Which of 12 crystals of space group P4/mmm that contain nickel reaches a Young's modulus of 76.76 GPa, within 6.00 GPa? We answer by computing candidates in turn with SevenNet-l3i5 in SevenNet. For each candidate, the formation energy is known from previous calculations. These values are shown below.

\begin{tabular}{lr}
\hline
candidate & formation energy (eV/atom) \\
\hline
Mn2Ni5Pt & -0.14 \\
Mn2GaNiN & -0.29 \\
FeCo2Ni & 0.01 \\
MnNi3N & -0.05 \\
FeNiIr2 & -0.01 \\
Fe2Ni5Pt & -0.10 \\
Al8CoNi3 & -0.42 \\
MnFe2Ni9 & -0.08 \\
MnNi6Pt & -0.07 \\
Ni5GeAs & -0.27 \\
AlNi2Cu & -0.41 \\
Al4NiCu & -0.26 \\
\hline
\end{tabular}

Among crystals of space group P4/mmm that contain nickel, those with a higher formation energy mostly have a higher Young's modulus, according to earlier results. The search uses this trend.

We start with Fe2Ni5Pt, which gives 183.35 GPa. This exceeds the target. The next candidate has a lower formation energy. We choose Mn2GaNiN, with -0.29 eV/atom, which yields 158.81 GPa. Since the value is above the target, we try Al8CoNi3, with a lower formation energy of -0.42 eV/atom. This gives 75.53 GPa. The target is met by Al8CoNi3, with 75.53 GPa. The search used three runs in total.